Selecting a crystal from films with (111) faces by its electron affinity

In this section I try to find which of 12 films with (111) faces has an electron affinity of 0.98 eV to within 0.10 eV, calculating the electron affinity of one candidate after another with LDA in Quantum ESPRESSO. Earlier calculations provide the band gap of all the candidates, and these values are collected in the following table.

| candidate | crystal structure | film | band gap (eV) |
|---|---|---|---|
| Ag6SO2(111) | – | 8 Å, S at the surface | 1.01 |
| Cu2O(111) | Pn-3m | 12.1 Å | 0.59 |
| K2Se(111) | antifluorite | 4.3 Å | 1.94 |
| Na2Te(111) | antifluorite | 12.3 Å | 2.12 |
| CsLiGeCl6(111) | – | 11 Å, Li at the surface | 1.76 |
| K2S(111) | antifluorite | 8.3 Å | 2.13 |
| Cs2TeCl6(111) | Fm-3m | 17.4 Å | 2.37 |
| C(111) | diamond | 10.3 Å, H-capped | 2.82 |
| CaF2(111) | fluorite | 9.2 Å | 6.88 |
| PbF2(111) | fluorite | 17.0 Å | 4.05 |
| Ag6SeO2(111) | – | 8 Å, Se at the surface | 0.97 |
| Cs2GeCl6(111) | – | 11 Å, Cs at the surface | 2.10 |

Previous results for films with (111) faces reveal a tendency for a larger band gap to accompany a smaller electron affinity, and the candidates were chosen with this in mind.

1. The first candidate is Ag6SO2(111), whose electron affinity comes out as 4.60 eV.
2. Since the result is too high, I chose a crystal with a larger band gap next, namely C(111) (2.82 eV), and it gives 1.04 eV.

Since this result lies within the tolerance, this crystal is the one being looked for, and the search was complete after two runs.